At which pressure does the density of Ga2O3 (C2/m) reach 6.81 g/cm³, within 0.05 g/cm³? Calculations with r2SCAN in the unnamed code answer this. Runs are possible only at -1, 0, 2.1 and 22.5 GPa.

With 0 GPa as the starting point, the value is 5.93 g/cm³.

Next is 2.1 GPa, chosen because pressure raises the density and the value so far is too low. It gives 5.99 g/cm³.

Not yet far enough. At 22.5 GPa, further along, the value is 6.82 g/cm³.

This falls within the tolerance, so the search for 6.81 g/cm³ ends with three runs.

For exactly 6.81 g/cm³, interpolation gives about 22.25 GPa.

Run log, in chronological order:

```
pressure (GPa)  density (g/cm³)
0                          5.93
2.1                        5.99
22.5                       6.82
```